Target effective hole mass: a search over crystals that contain tellurium

This section looks for an effective hole mass of 0.182 mₑ among 14 crystals that contain tellurium, with a tolerance of 0.040 mₑ. Calculations use r2SCAN in VASP and are done one by one. Before these calculations, all structures had been relaxed with r2SCAN+D3(BJ).

Earlier calculations provide the minimum direct gap for all candidates. They are listed here.

```
candidate,minimum direct gap (eV)
Mg2In2Te2S3 (P-3m1),1.998
Bi2Sb4Te3Se6 (C2/m),0.632
Mo4TeSe4S3 (P3m1),0.707
Mg2In2Te2Se3 (P-3m1),1.865
Mo2TeSe2S (P2_1/m),1.365
Ga4Te3Se (P3m1),0.727
GaIn3Te2S2 (P3m1),0.884
In2TeSe (P6_3mc),0.581
WMoTeSe3 (C2/m),1.238
GaInTeSe (R3m),0.931
AsPTe3 (C2/m),0.631
Bi2Te2Se (R-3m),0.522
MoTeSe (P6_3mc),1.315
MoTeSe (R3m),1.381
```

Among crystals that contain tellurium, earlier results link a larger minimum direct gap to a larger effective hole mass in most cases. We use this to choose. Mg2In2Te2S3 is calculated first. The effective hole mass is 0.300 mₑ. Too high. Next is Mg2In2Te2Se3, whose minimum direct gap is smaller at 1.865 eV. The result is 0.362 mₑ. Contrary to the rule of thumb, the result for Mg2In2Te2Se3 moved away from the target. The minimum direct gap is not the only factor here. We go on. To bring the value down, a crystal with a smaller minimum direct gap is chosen. This is Mo2TeSe2S (1.365 eV), which gives 1.112 mₑ. Mo2TeSe2S did not follow the expected trend. Its result moved away from the target, so the minimum direct gap does not explain everything. The search continues. To bring the value down, a crystal with a smaller minimum direct gap is chosen. This is Bi2Te2Se (0.522 eV), which gives 0.181 mₑ. This crystal matches the target. No further candidates are needed.